I searched 10 crystals of space group P3m1 that contain carbon for a band gap of 2.80 eV within 0.10 eV. The band gap of each candidate was computed individually with LAK in VASP. Before these calculations, I relaxed the crystal structures with PBEsol. Below, each candidate is listed with its mean atomic mass, which is already known.

```
candidate  mean atomic mass (u)
Si7PbC8                   31.24
ZrSiC2                    35.83
Si7GeC8                   22.83
Si5SnC6                   27.60
NbSi7C8                   24.10
TaNbCN                    74.97
SiC                       20.05
Ga2CO                     41.86
TaSiC2                    58.26
AlInCO                    42.45
```

For crystals of space group P3m1 that contain carbon, earlier results indicate that the band gap is mostly smaller where the mean atomic mass is higher. I chose the candidates accordingly.

A first calculation for AlInCO gave 0.00 eV.

As the result was below the target, the next candidate needed a lower mean atomic mass. SiC, with 20.05 u, gave 2.82 eV.

This crystal is the one that was sought, and the search ended after two runs.